Which of 10 crystals of space group P3m1 has an elastic constant C11 of 456.18 GPa, within 20.00 GPa? This is answered by calculating the elastic constant C11 of one candidate at a time, with PET-OMAD-S in UPET.

For each candidate, the mean nearest-neighbour distance is already known from previous calculations. These values are listed below.

| candidate | mean nearest-neighbour distance (Å) |
|---|---|
| PdPtSbAs | 2.66 |
| Al3Ga3Sb5P | 2.58 |
| GaIn2SbAs2 | 2.59 |
| Y3Sc2AlN6 | 2.29 |
| Si5Sn | 2.39 |
| ZrTi2W3N6 | 2.16 |
| Zn4Te3Se | 2.56 |
| SiGe4Sn | 2.46 |
| GeSnPb4 | 2.85 |
| Ge11Sn | 2.48 |

Among crystals of space group P3m1, earlier results suggest that the elastic constant C11 mostly falls as the mean nearest-neighbour distance rises. The search uses this to choose the next candidate.

The first candidate is Zn4Te3Se, and its elastic constant C11 comes out as 84.29 GPa. That is below the target. The next candidate therefore has a smaller mean nearest-neighbour distance: Y3Sc2AlN6, at 2.29 Å, which gives 344.20 GPa. By a linear estimate from the last two results, the target corresponds to a mean nearest-neighbour distance near 2.17 Å. The closest remaining candidate is ZrTi2W3N6 (2.16 Å), which yields 514.74 GPa. The search ends here without a match. Judging by the results so far and by the rule that guided the search, the wanted crystal should have a mean nearest-neighbour distance between 2.16 Å and 2.29 Å, but none of the untried candidates lies in that range. The closest result was that of ZrTi2W3N6, at 514.74 GPa.